Calculations with LDA in FLEUR are used to find the shear strain between [0001] and [1-100] at which the minimum direct gap of SiS2 (CdI2 type) equals 1.798 eV to within 0.005 eV. Relaxed structures were taken from a prior step with HSE06+D3. Within this work, runs are possible at 0, +2.25, +4.5 and +6.75 % and at no other settings.

The first run, at +6.75 %, gives 1.764 eV. Because the opening run already used the outermost setting and came out too low, the search could move in one direction only. The next run used +4.5 %, with the result 1.795 eV. Since this result is close enough to the target of 1.798 eV, the search ends.